## Reaching a target volume per atom in Lu2CdS4 (spinel) by adjusting the biaxial strain in the (001) plane

For Lu2CdS4 (spinel), the aim is a volume per atom of 24.377 Å³, within 0.030 Å³. The biaxial strain in the (001) plane is varied, and each setting is calculated with r2SCAN in VASP. No settings other than -1.6, -0.8, 0, +0.8 and +1.6 % can be run.

Starting at -1.6 %, the calculation returns 23.955 Å³.

The value so far is too low. It is known that stretching a crystal usually gives it more volume. The next run therefore uses 0 %, which gives 24.262 Å³.

Drawing a straight line through the two latest points places the target near +0.60 %. The run is made at +0.8 %, the nearest available setting, and gives 24.392 Å³.

With this value the target is reached within the tolerance. The search is complete.